Calculations with PBEsol in GPAW are used to identify which of 13 crystals of space group P4/mmm has a mean nearest-neighbour distance of 2.57 Å, within 0.04 Å. The candidates are treated one at a time. The mean atomic mass of each candidate is already known and is listed below.

| candidate | mean atomic mass (u) |
|---|---|
| HgGeTeS | 108.22 |
| SrAg4Se2I2 | 103.43 |
| CuPtTe2 | 128.46 |
| Pb2SeS | 131.36 |
| ScAlBi2O6 | 58.59 |
| CaMg2AsN | 35.52 |
| AlCuAg2 | 76.57 |
| NaZr2BiO6 | 51.04 |
| LuPtSn2 | 151.87 |
| FeCo2Pd | 70.03 |
| Ba2HfGeO6 | 62.18 |
| Co9Ni2Pt | 70.24 |
| CaSnTe2 | 103.50 |

Earlier results for crystals of space group P4/mmm show that those with a higher mean atomic mass mostly have a larger mean nearest-neighbour distance. This guides the choice of candidates.

1. Starting with Pb2SeS, the calculation gives a mean nearest-neighbour distance of 3.00 Å.
2. Since the value is too high, a candidate with a lower mean atomic mass follows, namely AlCuAg2 with 76.57 u. The calculation gives 2.73 Å.
3. A straight line through the last two results puts the target at a mean atomic mass of about 44.10 u. NaZr2BiO6 comes nearest among those left, at 51.04 u. It gives 2.20 Å.
4. A straight line through the last two results puts the target at a mean atomic mass of about 68.86 u. Of the remaining candidates, FeCo2Pd comes nearest (70.03 u), and it gives 2.56 Å.

This crystal is therefore the one sought, and the search ends.